# Finding the biaxial strain in the (001) plane that gives Ta3W2C5 (Immm) a target in-plane stress

We look for the biaxial strain in the (001) plane at which Ta3W2C5 (Immm) has an in-plane stress of 6.40 GPa, within 0.60 GPa, and run MACE-MPA-0 calculations in MACE to find it. The data set contains runs at -1, -0.5, +0.5 and +1 % only.

A first run at -0.5 % returns -3.26 GPa. Because the value is too low and more stretching needs more tensile stress, the search chooses +0.5 % next. That run returns 3.13 GPa. Drawing a straight line through the last two results, we expect the target at about +1.01 %. The run at +1 %, the nearest option, yields 6.15 GPa. That matches the target of 6.40 GPa within the tolerance, and the search ends after three runs.

The table below gives each run in the sequence in which it took place.

```
strain (%)  in-plane stress (GPa)
-0.5                        -3.26
0.5                          3.13
1                            6.15
```